# Searching crystals with the rock-salt structure for a target band gap

The target is a band gap of 6.76 eV, within 0.40 eV, and the candidates are 10 crystals with the rock-salt structure. Calculations with G0W0@PBE in VASP are run for one candidate after another. Before these calculations, the structures had been relaxed with a different method, r2SCAN.

The search is guided by the mean atomic mass, which is known for each candidate and listed here.

| candidate | mean atomic mass (u) |
|---|---|
| YSe | 83.94 |
| NaF | 20.99 |
| RbBr | 82.69 |
| KF | 29.05 |
| LiBr | 43.42 |
| YO | 52.45 |
| LiF | 12.97 |
| BaO | 76.66 |
| CsI | 129.91 |
| AlN | 20.49 |

Among crystals with the rock-salt structure, a higher mean atomic mass has mostly gone with a smaller band gap in earlier results. This trend guides the choice of candidates.

Starting with CsI, the calculated band gap is 6.15 eV. Because the value is too low, the search turns to RbBr, which has a lower mean atomic mass (82.69 u). The calculation gives 6.85 eV. This crystal is the one that was looked for, so the search ends here.